## Target volume per atom: a search among crystals of space group P4/mmm that contain oxygen

This memo tracks a search through 16 crystals of space group P4/mmm that contain oxygen for a volume per atom of 10.2 Å³, within 0.3 Å³. Each candidate is run separately with PBEsol in VASP.

Here is the known mean atomic mass for every candidate.

| candidate | mean atomic mass (u) |
|---|---|
| LaBi2ClO4 | 82 |
| CaNdV2O5 | 41 |
| BaCaCr2O6 | 38 |
| La2ZnPbO6 | 65 |
| Sr2TiMoO6 | 42 |
| SrAl2SnO6 | 36 |
| NdBi2BrO4 | 88 |
| KGdRu2O6 | 49 |
| Ba2CrNiO6 | 48 |
| BaCr2SnO6 | 46 |
| CsLaSi2O6 | 42 |
| VMn2FeO6 | 31 |
| Rb2Hf2O5 | 68 |
| Ba2ZrRuO6 | 56 |
| FePb2BiO6 | 78 |
| KLaTiRuO6 | 42 |

Within crystals of space group P4/mmm that contain oxygen, the volume per atom is mostly larger when the mean atomic mass is higher, based on earlier results. We lean on that here.

First up is BaCr2SnO6, with a volume per atom of 11.3 Å³.

That is too high, so we move to a crystal with a lower mean atomic mass: BaCaCr2O6, at 38 u. It gives 11.1 Å³.

The result is above target, so a lower mean atomic mass is called for. VMn2FeO6 has 31 u and comes out at 10.1 Å³.

So this is the one, and the search ends here.